For CaCu5 (P6/mmm), the aim is a lattice parameter a of 5.0810 Å, within 0.0030 Å. The share of Cu replaced by Pt is varied, and each setting is calculated with r2SCAN in GPAW 26.7.0. Runs can be carried out at 0, 20, 60 and 100 %, and at no other setting.

The first setting tried is 20 %. It gives 5.0855 Å.

The result lies above the target. A single run gives no direction, so the next run is at 100 %. This yields 5.3619 Å.

The value went in the wrong direction. The next run, at 0 %, lies on the other side and gives 5.0792 Å.

The target of 5.0810 Å is thus met within the tolerance. The search ends after three runs.

An interpolation between the runs places the exact value of 5.0810 Å near 5.7 %.

The table below lists all runs described above. They appear in the order in which they were made.

| share replaced (%) | a (Å) |
|---|---|
| 20 | 5.0855 |
| 100 | 5.3619 |
| 0 | 5.0792 |